At what biaxial strain in the (110) plane does NbAs (I4_1md) have a maximum zone-centre phonon frequency without LO shift of 268.5 cm⁻¹, within 2.0 cm⁻¹? This is determined by calculation, using r2SCAN in the unnamed code. For this study, calculations are possible at -2, -1, 0, +1 and +2 % and at no other setting.

The initial run was made at -1 % and gave 273.8 cm⁻¹. That is too high. To establish the direction, a second run at -2 % was made, giving 291.4 cm⁻¹.

That moved away from the target, so we went the other way, to 0 %, which gives 267.8 cm⁻¹. This meets the target of 268.5 cm⁻¹ within tolerance. The search is complete after three runs. By interpolation between the runs, the value would be exactly 268.5 cm⁻¹ at roughly -0.12 %.